The task is to find one of 12 crystals of two elements whose volume per atom is 13.84 Å³, within 1.00 Å³. The volume per atom is obtained from calculations with rPW86PBE in ABACUS, made for a single candidate at a time.

Each candidate's mean atomic mass is known beforehand, as the following table shows.

| candidate | mean atomic mass (u) |
|---|---|
| KCl (rock salt) | 37.3 |
| NaCl (rock salt) | 29.2 |
| ZnS (zinc blende) | 48.7 |
| ZnSe (zinc blende) | 72.2 |
| SnSe2 (CdI2 type) | 92.2 |
| InP (zinc blende) | 72.9 |
| Ag2S (antifluorite) | 82.6 |
| SiC (zinc blende) | 20.0 |
| PbTe (rock salt) | 167.4 |
| CsBr (CsCl type) | 106.4 |
| CdTe (zinc blende) | 120.0 |
| CaF2 (fluorite) | 26.0 |

For crystals of two elements, earlier results suggest a simple guide: a higher mean atomic mass usually comes with a larger volume per atom. The choice of candidates follows this rule. We begin with SiC, for which the calculation gives 10.78 Å³. Being too low, this points towards a higher mean atomic mass. The candidate NaCl, with a mean atomic mass of 29.2 u, gives 23.45 Å³. The last two results, read as a straight line, place the target at a mean atomic mass of about 22.2 u. This points to CaF2, the nearest of the remaining candidates at 26.0 u, which gives 14.01 Å³. That agrees with 13.84 Å³ within the tolerance, so this crystal is the one we were looking for.